Target: a Fermi velocity of 3.458 ×10⁵ m/s, within 0.300 ×10⁵ m/s. Candidates: 11 crystals of three elements. Each is calculated in turn with PBE in FLEUR MaX-R8.1. Structures were relaxed with r2SCAN before these calculations.

The mean atomic mass is known for all candidates and is given here.

```
candidate          mean atomic mass (u)
VWC2 (Pmm2)                       64.70
TaWC2 (Pmm2)                      97.20
MgAlAg2 (Heusler)                 66.76
Ta2SiGe (Pmmm)                   115.65
Ti2CuRu (P4mm)                    65.09
ZrNbRe2 (C2/m)                   139.14
Ti2AlAg (P3m1)                    57.65
TiTaNb2 (Heusler)                103.66
InCuAg2 (P3m1)                    98.53
NbWC2 (Pmm2)                      75.19
GaAgRe2 (P4/mmm)                 137.50
```

The choice follows a trend seen in earlier results for crystals of three elements. There, a higher mean atomic mass mostly means a higher Fermi velocity. The search starts with Ti2CuRu. The result is 2.644 ×10⁵ m/s. This is too low. The next candidate is NbWC2, whose mean atomic mass is higher, at 75.19 u. It gives 3.631 ×10⁵ m/s. This is the one that was looked for, with the target of 3.458 ×10⁵ m/s met.